**Search among crystals of two elements for a target elastic constant C12**

A crystal with an elastic constant C12 of 102.82 GPa, to within 3.00 GPa, is to be found among 9 crystals of two elements. Each candidate is calculated in turn with AM05 in Quantum ESPRESSO. For each candidate, the volume per atom had already been calculated. These values are collected in the table below.

| candidate | structure | volume per atom (Å³) |
|---|---|---|
| LiAg | CsCl type | 15.1 |
| BP | zinc blende | 11.6 |
| ScN | rock salt | 11.2 |
| ScSe | rock salt | 19.7 |
| ScAs | rock salt | 19.8 |
| TiO2 | fluorite | 9.1 |
| ZrN | rock salt | 11.8 |
| Ir2P | antifluorite | 14.0 |
| LiPt | CsCl type | 12.3 |

For crystals of two elements, earlier results indicate that the elastic constant C12 mostly falls as the volume per atom rises. Candidates were therefore chosen on this basis.

The search begins with ScAs, which gives 31.46 GPa. A crystal with a smaller volume per atom is required, as the last value is too low. LiPt, whose volume per atom is 12.3 Å³, yields 100.14 GPa. The target 102.82 GPa is thereby met, so this crystal was taken as the one looked for.